Take Na2MoO4 (spinel). We change its biaxial strain in the (111) plane until the density is 3.65 g/cm³, within 0.01 g/cm³. The calculations are PET-MAD-S 1.6, done in UPET. The catch is that runs exist for -1.5, -0.75, 0, +0.75 and +1.5 % and for nothing in between.

At −1.5 %, the first run gives 3.75 g/cm³. Right now we are too high. From physics, stretching a crystal usually lowers its density. So the next run should use 0 %. That run gives 3.68 g/cm³.

A linear estimate from the last two points puts the target near +0.64 %. We run at +0.75 %, the closest available setting. That gives 3.65 g/cm³. This meets the target 3.65 g/cm³ within the tolerance. No more runs are needed.